Solution sheet: pressure and the minimum direct gap of KI (rock salt)

The target is a minimum direct gap of 4.95 eV for KI (rock salt), within 0.03 eV. The setting to vary is the pressure. Each run uses r2SCAN+D3(BJ) in GPAW. The available settings are 0, 1.5, 3 and 4.5 GPa, and no others.

Start at 3 GPa. The result is 5.14 eV.

The value is above the target. The direction is not yet known. A second run at 0 GPa gives 4.68 eV.

From the last two runs, a straight line puts the target at about 1.8 GPa. The nearest setting is 1.5 GPa. There we get 4.93 eV.

The search ends here. At 1.5 GPa, the value is 4.93 eV, within the tolerance.